**Choosing the pressure to tune the volume per atom of TiTaMoC3 (P3m1)**

Question: which pressure gives TiTaMoC3 (P3m1) a volume per atom of 9.99 Å³, to within 0.02 Å³? Runs with GPAW at the PBEsol level settle it. No setting other than 0, 4, 8, 12 and 16 GPa can be run.

The first run, at 0 GPa, gives 10.35 Å³. Because pressure lowers the volume per atom, a result that is too high points to 4 GPa. That run gives 10.22 Å³.

A linear estimate from the last two runs puts the target at about 11.1 GPa, so we run the closest setting, 12 GPa, and get 9.99 Å³. The target, 9.99 Å³, is met within tolerance, and the search ends.